The task is to find the biaxial strain in the (001) plane at which the mean nearest-neighbour distance of Ta5Nb (P2/m) reaches 2.806 Å, within 0.002 Å. We answer this with PBEsol calculations in VASP 6.6.1. Runs can only be done at the following settings: 0, +0.5, +1 and +1.5 %.

We start at 0 % and get 2.828 Å. The first run, at the outermost setting, gave a value that is too high. With that, the search can only move in one direction. Next comes +0.5 %, with a result of 2.820 Å. The linear estimate from the last two runs is about +1.37 %. At +1.5 %, the nearest available setting, we get 2.793 Å. From the last two runs, a linear estimate puts the target at roughly +1.02 %. We run at +1 %, as close as we can get, and obtain 2.807 Å. The result lies within the tolerance, which completes the search.

The following table gives each run mentioned so far, in the order in which it was made.

```
strain (%),mean nearest-neighbour distance (Å)
0,2.828
0.5,2.820
1.5,2.793
1,2.807
```